**Finding the biaxial strain in the (0001) plane at which HfSe2 (CdI2 type) reaches a target density**

This section determines which biaxial strain in the (0001) plane brings the density of HfSe2 (CdI2 type) to 7.57 g/cm³ within 0.01 g/cm³, using PBE+D3(BJ) in VASP. Calculations are available only at -0.5, 0, +0.5 and +1 %.

The initial run is made at 0 % and gives 7.69 g/cm³. So far the value is too high. It is known that stretching a crystal usually lowers its density. The next run accordingly used +1 % and obtained 7.57 g/cm³. With this result inside the tolerance, the search is complete.